At what biaxial strain in the (001) plane does the mean nearest-neighbour distance of Cs2RbTaO8 (I-42m) reach 1.8516 Å, within 0.0006 Å? We answer this with calculations using LDA in the unnamed code. Only the following settings are available for runs: 0, +1, +2 and +3 %.

We begin at 0 % and obtain 1.8484 Å.

Here stretching a crystal usually moves its atoms apart. With the value so far too low, that places the next run at +1 %, and the result there is 1.8519 Å.

We have reached the target of 1.8516 Å within the tolerance, which ends the search.